At what pressure does the basal-plane lattice thermal conductivity at 300 K of GaAlSb2 (P-4m2) come to 12.1 W/(m K), within 0.9 W/(m K)? The runs below, done with PET-OMAD-S+D3(BJ) in UPET, answer this. Keep in mind that we can run it at 0, 2, 4 and 6 GPa, and at no other setting.

Starting at 2 GPa, the result was 24.8 W/(m K). That is too high, and from one run alone it isn't clear which way to go, so the second run was at 0 GPa. It gave 31.1 W/(m K).

The linear estimate from the two latest runs is about 6.0 GPa. At 6 GPa, the nearest setting available, the result was 12.5 W/(m K). This result is close enough to 12.1 W/(m K), so no further runs are needed. The search took three runs in total.